Calculations with PBE, performed with GPAW 26.7.0, are used to establish at which biaxial strain in the (0001) plane the volume per atom of GaAlAs2 (R3m) comes to 24.68 Å³ within 0.07 Å³. The settings open to calculation are restricted to 0, +1.2, +2.4 and +3.6 %.

The search is begun at 0 %, where 23.79 Å³ is obtained. Because the current result is too low and stretching a crystal usually gives it more volume, the search proceeds to +2.4 %. The value found there is 24.67 Å³. With 24.67 Å³ at +2.4 %, the target is met, and no further runs are needed.